For Li2IrReO6 (R3), we look for the biaxial strain in the (0001) plane at which the in-plane stress comes to −2.56 GPa within 0.40 GPa. All runs use SevenNet-0 and are done in SevenNet 0.13.0. Runs can be done at -2, -1, +1 and +2 %, but not at any setting in between or beyond.

The search begins at −2 %, with a result of −3.63 GPa. The current result is too low. Given that more stretching needs more tensile stress, the setting +1 % is the sensible next step, and it yields 1.71 GPa.

A linear estimate from the last two runs points to about −1.4 %. We use −1 %, the nearest setting we can run, and obtain −1.81 GPa. None of the available settings works. The target of −2.56 GPa falls between the results for the neighbours −2 % and −1 %, and both miss by more than the tolerance. Of the two, −1 % comes closest with −1.81 GPa. A straight line between the results suggests about −1.4 %.